We look for the pressure at which the electronic permittivity of BaSrO2 (P4/mmm) reaches 4.192, within 0.005, using PBEsol in Quantum ESPRESSO. We can run at 0, 3, 6 and 12 GPa only.

The first run, at 3 GPa, gives 4.122. The value is below the target. With only one point, the direction is unclear, so we try 6 GPa and get 4.145.

The linear estimate from the last two runs is about 12.1 GPa. At 12 GPa, the nearest setting available, the result is 4.193. The target of 4.192 is thus met within the tolerance after three runs.

All runs, in the sequence in which they were carried out, are collected here.

```json
[
  {"pressure (GPa)": 3, "electronic relative permittivity": 4.122},
  {"pressure (GPa)": 6, "electronic relative permittivity": 4.145},
  {"pressure (GPa)": 12, "electronic relative permittivity": 4.193}
]
```